Using VASP 6.6.1 with PBE, we search for the pressure at which the mean nearest-neighbour distance of FePt (P4/mmm) equals 2.655 Å within 0.004 Å. The runs are restricted to 0, 5, 10 and 20 GPa, and no other settings can be used.

At 0 GPa, the first calculation gives 2.695 Å.

The value so far is too high. Since pressure usually brings the atoms closer together, the next setting should be 10 GPa, which gives 2.655 Å. The target of 2.655 Å is met within the tolerance, and the search ends here.